Among 10 crystals that contain aluminium, the question is which has an effective hole mass of 1.3 mₑ, within 0.1 mₑ. To answer it, candidates are calculated in turn with RPBE in SIESTA 5.4.2. Before these calculations, the structures had been relaxed with another method, PBE.

The following table collects the band gap of the candidates from earlier calculations.

| candidate | structure | band gap (eV) |
|---|---|---|
| Al2Ga4As3P3 | P3m1 | 0.98 |
| La2ScAlO6 | P4/mmm | 3.03 |
| Al2In2AsP3 | R3m | 1.49 |
| Al2GaInO6 | R3 | 3.02 |
| BaHfAl2O6 | Imm2 | 3.94 |
| HfAl2PbO6 | Imm2 | 3.07 |
| YAl2In2N5 | Cm | 1.33 |
| Y2Al3BN6 | P3m1 | 1.23 |
| Al2In4As3P3 | P3m1 | 0.62 |
| Al2GaIn3N6 | P3m1 | 0.53 |

For crystals that contain aluminium, previous results suggest a simple guide: where the band gap is larger, the effective hole mass is mostly larger as well. The candidates are picked with this in mind. First calculated is Y2Al3BN6, and the result is 0.9 mₑ. That is too low, so the next candidate has a larger band gap: Al2In2AsP3, with 1.49 eV. It gives 0.2 mₑ. Contrary to the rule of thumb, Al2In2AsP3 takes the value further from the target. Clearly the band gap is not the only factor, and we go on. Since the result lies below the target, we turn to a crystal with a larger band gap. This is BaHfAl2O6, at 3.94 eV, and it gives 1.3 mₑ. The search ends with this crystal, after three runs.